The aim of this part of the work was to locate the strain along [110] under uniaxial stress for which the volume per atom of LiPt7 (Fm-3m) equals 14.79 Å³ within a tolerance of 0.01 Å³. The calculations were carried out with r2SCAN in VASP. Since runs are possible only at -0.8, 0, +0.8 and +1.6 %, the answer is restricted to these values.

The first calculation, at 0 %, gives 14.83 Å³. It is known that stretching a crystal usually gives it more volume. As the current result was too high, this pointed to −0.8 % as the next setting, and the run there gave 14.79 Å³. This is close enough to the target of 14.79 Å³ to fall within the tolerance, which ended the search.